### Finding the biaxial strain in the (001) plane that gives TiRu (CsCl type) the wanted volume per atom

The question is at which biaxial strain in the (001) plane the volume per atom of TiRu (CsCl type) reaches 14.1 Å³, within 0.1 Å³. I answered it with PBE calculations in GPAW. We can only run at -2.4, -1.6, -0.8 and 0 %, which means the closest match among those is the best we can report.

The first setting tried is 0 %, which gives 14.6 Å³. The value so far is too high. Since stretching a crystal usually gives it more volume, the next setting to try is −1.6 %, which gave 14.3 Å³. From the last two runs, a linear estimate gives about −2.67 %. The next run is at −2.4 %, the closest setting available, and it gives 14.1 Å³. That sits within the tolerance of the target, so no further runs are needed. Total: three runs.